For LiI (rock salt), the aim is a minimum direct gap of 5.163 eV, within 0.030 eV. The pressure is varied, and each setting is calculated with r2SCAN+SOC in VASP. Runs can be carried out at 0, 1, 2, 3 and 4 GPa, and at no other setting.

The search begins at 3 GPa, which yields 5.307 eV.

The target lies below this value. A second run at 1 GPa is needed to see which way the value moves. It returns 4.970 eV.

Drawing a straight line through the two latest points places the target near 2.1 GPa. The run is made at 2 GPa, the nearest available setting, and gives 5.147 eV.

With this value the target is reached within the tolerance. The search is complete.

The following table summarizes every run in chronological order.

```
pressure (GPa)	minimum direct gap (eV)
3	5.307
1	4.970
2	5.147
```